## Selecting among crystals that contain silicon by their transverse speed of sound

Which of 12 crystals that contain silicon has a transverse speed of sound of 2.785 km/s, within 0.070 km/s? The transverse speed of sound was calculated for one candidate at a time with PET-OMat-S in UPET 0.3.1. The known mean atomic masses of the candidates are as follows.

| candidate | structure | mean atomic mass (u) |
|---|---|---|
| PdIrSi2 | Pmc2_1 | 88.70 |
| NbWSi4 | Amm2 | 64.85 |
| Sc3AlSi | Pm-3m | 37.99 |
| Co2Pt2SiGe | Pm | 101.46 |
| CoNi4Si10 | C2/m | 38.30 |
| Y2Re4SiGeC2 | Amm2 | 104.74 |
| WMoSi4 | P2 | 65.36 |
| Si7Ge | P-43m | 33.65 |
| TaV2SiC2 | P3m1 | 55.82 |
| HfTaSi2 | P4/mmm | 103.90 |
| SiTeO4 | Cmmm | 36.61 |
| VPdSi2 | Pmc2_1 | 53.38 |

Earlier results for crystals that contain silicon show that those with a higher mean atomic mass mostly have a lower transverse speed of sound. This tendency guides the choice of the next candidate.

The search begins with NbWSi4, which gives 3.123 km/s.

To lower the result, a candidate with a higher mean atomic mass is needed. WMoSi4, at 65.36 u, gives 4.037 km/s.

Contrary to the rule of thumb, the result for WMoSi4 moved away from the target, so the mean atomic mass is evidently not the only factor. The search continues. To lower the result, a candidate with a higher mean atomic mass is needed. Y2Re4SiGeC2, at 104.74 u, gives 2.564 km/s.

The last two results define a straight line. It reaches the target at a mean atomic mass of about 98.83 u. Among those left, Co2Pt2SiGe is closest, at 101.46 u, and gives 1.950 km/s.

Against the rule of thumb, Co2Pt2SiGe takes the result further from the target. This indicates that the mean atomic mass does not account for everything, and the search is continued. As the result falls short of the target, the search moves to a lower mean atomic mass. The next candidate, PdIrSi2 (88.70 u), yields 2.830 km/s.

This is the crystal that was looked for, and the search concludes after five runs.